This record follows a search for the pressure that brings the lattice parameter c of ZnSnB4 (Pmmm) to 5.3339 Å, within 0.0060 Å. All runs used PBEsol in VASP 6.6.1. Calculations are available only at the following settings: 0, 4, 8 and 16 GPa.

A first calculation at 0 GPa yields 5.3687 Å.

At this point the result is too high. It is known that pressure usually shortens the lattice parameters. The search therefore continues with 4 GPa, and the value becomes 5.3376 Å.

This is within the tolerance, so the search stops here.